The search covers 11 crystals of space group P3m1 and looks for a density of states near the Fermi level of 0.69 states/eV per atom within 0.02 states/eV per atom. Each candidate is calculated in turn with LDA in GPAW 26.7.0. The structures were relaxed beforehand with rVV10. Each candidate is listed with its known mean atomic mass:

```
candidate	mean atomic mass (u)
NbReTeSe3	107
ReMoTe3S	116
WSnTe4	135
ZrSi4Ge2C3	38
Si3GeSnC3	39
ScGaGe2Te5	100
SnC	65
Si3Ge2SnC2	47
SiGe3C2	45
WSnSe4	103
NbWTeSe3	107
```

Earlier results for crystals of space group P3m1 indicate that those with a higher mean atomic mass mostly have a higher density of states near the Fermi level, and the search uses this. The first candidate is Si3Ge2SnC2, with a density of states near the Fermi level of 0.19 states/eV per atom. Since the value is too low, the next candidate is ReMoTe3S, whose mean atomic mass is higher (116 u). Result: 0.68 states/eV per atom. The search stops here, since this crystal matches 0.69 states/eV per atom.